Among 14 crystals of space group Cmmm, one is sought whose formation energy is −0.763 eV/atom, within 0.100 eV/atom. Each candidate is calculated in turn, using r2SCAN in VASP 6.6.1.

The table below lists the mean nearest-neighbour distance of each candidate. These values come from earlier calculations.

| candidate | mean nearest-neighbour distance (Å) |
|---|---|
| TaSeO | 2.228 |
| ScNi2Pt3 | 2.558 |
| Al7InN8 | 1.991 |
| CsAsI4 | 3.017 |
| VMoGe4 | 2.655 |
| BaSrZr2O6 | 2.228 |
| HfTa7N8 | 2.183 |
| VGaO4 | 1.877 |
| Sc4TeSeO4 | 2.314 |
| ScNiPt4 | 2.588 |
| Ta3Ga | 2.775 |
| HfTiN | 2.132 |
| ThTiB4 | 2.074 |
| MnIr | 2.594 |

Earlier work on crystals of space group Cmmm gives a rule. A larger mean nearest-neighbour distance mostly means a higher formation energy. The search follows this rule.

1. The search starts with HfTa7N8. It gives −1.106 eV/atom.
2. This falls short of the target. The next crystal, Sc4TeSeO4, has a larger mean nearest-neighbour distance of 2.314 Å. Its result is −3.100 eV/atom.
3. For Sc4TeSeO4, the value moved away from the target, against the rule. The mean nearest-neighbour distance alone does not decide the result. The search continues. To bring the value up, I picked CsAsI4, with a larger mean nearest-neighbour distance (3.017 Å), and got −0.763 eV/atom.

So this crystal meets the target of −0.763 eV/atom. The search stops.